This search goes through 9 crystals that contain oxygen, calculating the effective electron mass of each in turn with PBEsol+U in VASP, until one reaches 0.141 mₑ within 0.020 mₑ. Prior to these calculations, PBE was used to relax the structures. From earlier calculations, each candidate has a known minimum direct gap:

```
candidate	minimum direct gap (eV)
TiSnPb2O6 (R3m)	2.56
BaSrHfSnO6 (Pmmm)	3.16
LaGa2BiO6 (R32)	2.38
AlBO3 (R-3c)	5.82
BaTi2SnO6 (P4mm)	2.60
MgZn2Cd3O6 (Cm)	0.42
LaSc2BiO6 (R32)	1.83
ScBO3 (R-3c)	4.11
HfSiO4 (C2)	4.83
```

Guiding the choice is a trend from earlier results for crystals that contain oxygen: those with a larger minimum direct gap mostly have a larger effective electron mass.

With BaTi2SnO6 as the starting point, the result is 0.959 mₑ. Too high. Turning to a smaller minimum direct gap, the next candidate is MgZn2Cd3O6 (0.42 eV), which gives 0.129 mₑ. This crystal is the one sought, matching 0.141 mₑ. The search ends after two runs.